## Dependence of the volume per atom of Nb3B2 (P4/mbm) on share of Nb replaced by Ta

For Nb3B2 (P4/mbm), the share of Nb replaced by Ta was sought at which the volume per atom equals 12.772 Å³ to within 0.007 Å³, using UPET with PET-OMat-S. Of all conceivable settings, runs are possible only at 0, 33.3, 66.7, 83.3 and 100 %.

An initial calculation at 83.3 % resulted in 12.750 Å³. The value falls short of the target, and with a single point the direction of change is unknown. A second calculation at 100 % gave 12.727 Å³. A straight line through the last two runs reaches the target at about 67 %. The nearest available setting, 66.7 %, gave 12.774 Å³. With this result inside the tolerance, the search was concluded after three runs.